# Tuning the density of InN (wurtzite) by strain along [0001] under uniaxial stress

The question here is the strain along [0001] under uniaxial stress at which the density of InN (wurtzite) comes to 6.55 g/cm³, within 0.01 g/cm³. It is answered by calculations with PET-OMat-S in UPET. Calculations can be done at -1.5, 0, +1.5 and +3 % and at no other setting.

At +1.5 %, the first run gives 6.60 g/cm³. It is known that stretching a crystal usually lowers its density. With the current value too high, the search continues at +3 %, which yields 6.55 g/cm³. This agrees with 6.55 g/cm³ to within the tolerance, and the search is complete.